Question: at which biaxial strain in the (001) plane does the density of Al6CoNiRu4 (Cmmm) reach 7.32 g/cm³, within 0.01 g/cm³? Answered by calculations with MACE-MPA-0 in MACE 0.3.16. The calculations can be done at -1, 0, +1 and +2 % and at no other settings.

At 0 % the first run gives 7.24 g/cm³.

Current value: too low. Since stretching a crystal usually lowers its density, the next setting is -1 %. Result: 7.32 g/cm³. The target was 7.32 g/cm³, and this result is within tolerance. Done.